### The mean nearest-neighbour distance of SiC (R3m) as a function of biaxial strain in the (0001) plane

Using PET-OMAD-S in UPET, we search for the biaxial strain in the (0001) plane that gives SiC (R3m) a mean nearest-neighbour distance of 1.8653 Å, within a tolerance of 0.0020 Å. Keep in mind that the runs are limited to -3, -1.5, 0, +1.5 and +3 %.

At 0 %, the first result is 1.8864 Å. So far the result is too high. We know that stretching a crystal usually moves its atoms apart. That points us to -1.5 %, and this run gives 1.8658 Å. That meets the target, so we stop after two runs.